Finding the biaxial strain in the (001) plane that gives Mg3ZnO4 (Pm-3m) a chosen density

The aim is to find the biaxial strain in the (001) plane at which Mg3ZnO4 (Pm-3m) has a density of 4.353 g/cm³, to within 0.008 g/cm³. Each trial setting is calculated with PBE using VASP 6.6.1. Runs are available at -3, -2, -1 and 0 % and at no other settings.

A first calculation at 0 % returns 4.306 g/cm³.

The value obtained so far is too low. Since stretching a crystal usually lowers its density, the next run uses −1 %, which gives 4.358 g/cm³.

This is within the tolerance, so the search is complete.